Which strain along [010] under uniaxial stress gives MgSnO2 (Imma) an effective electron mass of 0.89 mₑ? We accept results within 0.02 mₑ. The calculations use VASP with LAK. The atomic positions and cells had been relaxed with r2SCAN+D3(BJ) before these runs. We can only run the calculation at -3.6, -2.4, -1.2 and 0 %. No other settings are available.

We start at 0 %. The result is 0.81 mₑ.

The first run already sat at an end of the range and came out too low. So the search can only move in one direction. We try −2.4 % next. It gives 0.98 mₑ.

A straight line through the last two runs reaches the target at about −1.1 %. The nearest available setting is −1.2 %. It gives 0.88 mₑ.

That is within the tolerance, so the search stops here.

All runs described above are listed here in order.

| strain (%) | electron mass (mₑ) |
|---|---|
| 0 | 0.81 |
| −2.4 | 0.98 |
| −1.2 | 0.88 |